Using PET-OMat-S in UPET 0.3.1, the elastic constant C13 is calculated for one candidate after another, in order to find which of 10 crystals that contain aluminium reaches 79.4 GPa within 4.0 GPa.

Earlier calculations provide the volume per atom for every candidate, as shown below.

```
candidate  structure  volume per atom (Å³)
Mn6AlBSb         P-6                12.721
Al5CoAg2       P-3m1                15.631
TiAl2Co4W     P4/mmm                12.686
AlAgTe2        P-3m1                25.451
Al6AsN5         P31m                12.176
Ti2AlRu      Heusler                15.411
CrAl5           R-3c                14.852
HfNbAl3C4      P-6m2                11.601
Al2InAsN2      I-4m2                15.985
ZnAlGa          R-3m                18.464
```

Among crystals that contain aluminium, the elastic constant C13 has in earlier results mostly fallen as the volume per atom rises, and the search is guided accordingly.

For AlAgTe2, the first candidate, the calculation gives 41.6 GPa. To raise the result, the search moves to a smaller volume per atom: ZnAlGa, with 18.464 Å³, gives 40.7 GPa. The result for ZnAlGa moved away from the target, contrary to the rule of thumb. The volume per atom is therefore not all that determines the result. The search continues. As the value falls short of the target, the next candidate should have a smaller volume per atom. This is Mn6AlBSb, at 12.721 Å³, which gives 76.5 GPa. The search is thus complete: this crystal meets the requirement within the tolerance.